We want to find the strain along [0001] under uniaxial stress that brings the band gap of KNbO3 (R3m) to 2.523 eV, give or take 0.006 eV, using PBE in Quantum ESPRESSO 7.5. Runs can be done at -0.5, 0, +0.5 and +1 %, but not at any setting in between or beyond.

The search begins at 0 %, with a result of 2.458 eV. That is too low, and one run does not show which way to go, so a second run is made at +0.5 %. It gives 2.504 eV. The last step went the right way but not far enough, so the next run is at +1 %, further on. It gives 2.536 eV. No setting hits the target. The target of 2.523 eV lies between the results for +0.5 % and +1 %, which are neighbouring settings, but neither is close enough. The nearest is +1 % with 2.536 eV. A straight line between the two results reaches the target at about +0.80 %.